## Band gap of Al2SeS (P-6m2) as a function of biaxial strain in the (0001) plane

Question: at which biaxial strain in the (0001) plane does the band gap of Al2SeS (P-6m2) reach 1.988 eV, within 0.007 eV? Calculations with G0W0@PBE in VASP 6.6.1 answer it. Before these calculations, the structures were relaxed with PBE+D3(BJ). Runs can be made only at 0, +0.8, +1.6 and +2.4 %. Settings in between cannot be run.

The first run is at +0.8 %. It gives 2.081 eV. Too high. A single run cannot tell which way to go. The next run is at +1.6 %: 2.035 eV. A straight line through the last two runs reaches the target at about +2.42 %. The nearest available setting is +2.4 %. It gives 1.989 eV. That meets the tolerance, and the search stops after three runs.

The following table gives each run in the order it was made.

| strain (%) | band gap (eV) |
|---|---|
| 0.8 | 2.081 |
| 1.6 | 2.035 |
| 2.4 | 1.989 |